The target is a density of states near the Fermi level of 0.710 states/eV per atom for Mo5Si3 (I4/mcm), within 0.004 states/eV per atom. The setting to vary is the biaxial strain in the (110) plane. Each run uses PBEsol in VASP 6.6.1. The available settings are 0, +1.5, +3 and +4.5 %, and no others.

First run: +3 %. Result: 0.682 states/eV per atom.
This is too low. One run does not show which way to go. So a second run is made at +4.5 %. It gives 0.711 states/eV per atom.
This meets the target 0.710 states/eV per atom. No further runs are needed.
Between the runs, the value would be exactly 0.710 states/eV per atom at about +4.45 %.